The task is to pick from 12 crystals of three elements the one whose formation energy is −3.0916 eV/atom, to within 0.0600 eV/atom. Each candidate in turn is calculated with LDA, using VASP.

The table below shows the volume per atom of each candidate, as found in earlier calculations.

\begin{tabular}{lrr}
\hline
candidate & structure & volume per atom (Å³) \\
\hline
Fe3RuSi4 & R3 & 11.13 \\
TiVO4 & P2\_1/c & 9.76 \\
MgWSe4 & P2/c & 22.45 \\
HfNbN2 & P4/mmm & 10.73 \\
WTeSe & R3m & 21.96 \\
Al3GaSe6 & R3 & 20.19 \\
BaFe2S4 & I4/m & 18.66 \\
HfMoSi2 & Pmm2 & 15.51 \\
MgCuO2 & P-6m2 & 10.43 \\
YGaN2 & I4\_1/amd & 11.98 \\
Mg3ZnSe4 & P3m1 & 24.46 \\
In6Sb5As & P3m1 & 32.64 \\
\hline
\end{tabular}

A guide for crystals of three elements: when the volume per atom is larger, the formation energy is mostly higher. Earlier results show this.

The first calculation, for BaFe2S4, gives a formation energy of −1.1188 eV/atom.

This lies above the target. We move to a smaller volume per atom and pick TiVO4 (9.76 Å³). It gives −3.0823 eV/atom.

That matches the target of −3.0916 eV/atom. The search ends here.